For CrB (Cmcm), a transverse strain of -0.5 % is wanted, with a tolerance of 0.1 %. The strain along [010] under uniaxial stress is changed from run to run, and the transverse strain is calculated each time with PBEsol in VASP. It should be kept in mind that runs are possible at -2, -1, +1 and +2 % and at no other settings.

A value of 0.5 % is found in the first run, which is made at -2 %. The result obtained so far is too high. This can be corrected by using the fact that a crystal that is stretched in one direction usually shrinks across it. On that basis +1 % is chosen, giving -0.2 %. From the last two runs, a straight line gives about +2.3 % for the target. The closest available setting, +2 %, is chosen, and -0.5 % is found. The result is close enough to the target, -0.5 %, and no further runs are needed. In total, three runs were made.